For Na4SiGeO6 (Cm), we look for the pressure at which the volume per atom comes to 13.2 Å³, allowing 0.1 Å³ either way. We use PET-OMat-S in UPET for each calculation. We can only run the calculations at the following settings: 0, 3, 6 and 9 GPa. Values in between are not available.

Our first run is at 0 GPa. It gives 13.9 Å³. Our result is too high, so we need to move the setting. We know that pressure lowers the volume per atom. That points us to 6 GPa, which gives 12.7 Å³. The linear estimate from the last two runs is about 3.5 GPa. The closest setting we can use is 3 GPa, which gives 13.2 Å³. This result is within the tolerance, and we are done after three runs.